## The minimum direct gap of crystals of three elements and the search for a target value

The question is which of 9 crystals of three elements reaches a minimum direct gap of 1.0 eV, with a tolerance of 0.1 eV. WC calculations in Quantum ESPRESSO test one candidate at a time. The calculations start from structures already relaxed with PBEsol. Each candidate comes with a known mean atomic mass:

| candidate | structure | mean atomic mass (u) |
|---|---|---|
| YNbO4 | P2/c | 41.0 |
| Mg3ReH7 | P6_3/mmc | 24.2 |
| Ga2CdO4 | R3m | 45.1 |
| PbAs2O6 | P-31m | 50.3 |
| ZrSnO4 | Cmmm | 45.7 |
| La3ReO8 | Cmcm | 60.9 |
| Pb4SeS3 | R-3m | 125.5 |
| ZrTi3O8 | C222 | 30.2 |
| ScBiO3 | P3m1 | 60.4 |

Among crystals of three elements, a higher mean atomic mass mostly goes with a smaller minimum direct gap, according to earlier results. The choice of candidate follows this.

Calculated first, Mg3ReH7 gives a minimum direct gap of 2.6 eV.

Too high, so the search moves to a higher mean atomic mass. La3ReO8, at 60.9 u, gives 1.9 eV.

The result is too high. Next is Pb4SeS3, whose mean atomic mass is higher at 125.5 u, and it gives 0.2 eV.

No untried candidate has a mean atomic mass between 60.9 u and 125.5 u, which is where the results so far and the search rule put the wanted crystal. The search therefore stops. Its closest result was 0.2 eV, for Pb4SeS3.